Search for the shear strain between [0001] and [1-100] that gives TaMoCN (P3m1) a target Fermi velocity

The question is at which shear strain between [0001] and [1-100] the Fermi velocity of TaMoCN (P3m1) reaches 3.57 ×10⁵ m/s, within 0.01 ×10⁵ m/s. Calculations with revTPSS in VASP 6.6.1 answer it. The calculations used structures relaxed earlier with PBE. Calculations can be performed at 0, +1.2, +2.4 and +3.6 % and at no other setting.

Run 1: 0 %. Result: 3.65 ×10⁵ m/s. Run 1 used the outermost setting. The value was above the target. Settings past this end do not exist. The search therefore continues inward with +2.4 %. This run gives 3.57 ×10⁵ m/s. The target of 3.57 ×10⁵ m/s is met within the tolerance. The search stops here.